## Which of the crystals that contain osmium meets a set longitudinal speed of sound

We search 9 crystals that contain osmium for one with a longitudinal speed of sound of 5.624 km/s, within 0.100 km/s, computing candidates one by one with PET-OMat-S in UPET.

The table below lists the mean atomic mass of each candidate, which is already known.

\begin{tabular}{lr}
\hline
candidate & mean atomic mass (u) \\
\hline
K2OsMoO6 (P4/mmm) & 46 \\
MgOsO3 (R-3) & 53 \\
TiOs (CsCl type) & 119 \\
Ru3OsAs8 (C2/m) & 91 \\
KOs2S6 (Fd-3m) & 68 \\
Ta2OsW (Heusler) & 184 \\
Ru3OsP8 (C2/m) & 62 \\
LuSc3Os8 (P3m1) & 153 \\
Lu3ScOs8 (P3m1) & 174 \\
\hline
\end{tabular}

Earlier results for crystals that contain osmium show that those with a higher mean atomic mass mostly have a lower longitudinal speed of sound. This guides the choice of candidates.

First up is K2OsMoO6: 7.120 km/s. Too high. Moving to a higher mean atomic mass, we try TiOs (119 u) and get 5.611 km/s. With this result, the crystal that was looked for is found after two runs.